Ga4Sb3As (Cm): the biaxial strain in the (001) plane needed for a target density

This search finds the biaxial strain in the (001) plane that gives Ga4Sb3As (Cm) a density of 5.32 g/cm³, within 0.01 g/cm³. Each run is a PBE calculation in GPAW 26.7.0. Only the settings -1, 0, +1 and +2 % can be computed.

Starting at 0 %, the value is 5.26 g/cm³.

The value so far is too low. Since stretching a crystal usually lowers its density, the next run uses -1 %, which gives 5.32 g/cm³.

This is within the tolerance, so the search ends.